At which pressure does the density of CaMgSO (R3m) reach 2.88 g/cm³, within 0.01 g/cm³? We answer this with PBE calculations in SIESTA. We pick the answer from 0, 2.5, 5 and 7.5 GPa, because those are the only settings we can run.

We begin with 2.5 GPa, which gives 2.97 g/cm³.

So far the result is too high. We know that pressure raises the density, so the next run uses 0 GPa and gives 2.88 g/cm³.

With this result inside the tolerance, the search is complete.